At which share of Ge replaced by Sn does the ionisation energy of GeC (single layer) reach 4.940 eV, within 0.020 eV? Calculations with HSE06 in VASP 6.6.1 are used to find it. The structures used here come from an earlier relaxation with PBEsol. No settings other than 0, 25, 50, 75 and 100 % can be run.

At 0 %, the result is 5.267 eV. Because the first run sat at the edge of the range and its value was too high, the search can only move in one direction. 25 % is next and yields 5.165 eV. From the last two runs, a linear estimate gives roughly 80 %. The closest setting that can be used is 75 %. It yields 5.004 eV. The last two results, joined by a straight line, reach the target at about 95 %. At 100 %, the nearest available setting, the result is 4.942 eV. This is within the tolerance, and the search ends after four runs.